Calculations with PBEsol in the unnamed plane-wave code were used to find the isotropic strain at which the shortest interatomic distance of LiF (rock salt) came to 1.942 Å, to within 0.004 Å. Runs were available for -3, -2.5, -1, -0.5, 0, +0.5, +1, +1.5, +2.5 and +3 %, and only for these.

The search began at 0 %, which gave 2.004 Å. The value so far was too high. Because stretching the lattice lengthens the bonds, the next run used −0.5 %, which gave 1.994 Å. A linear estimate from the last two runs put the target at about −3.10 %. The run was made at −3 %, the closest setting available, and gave 1.944 Å. The result lay within the tolerance of the target, so no further runs were made.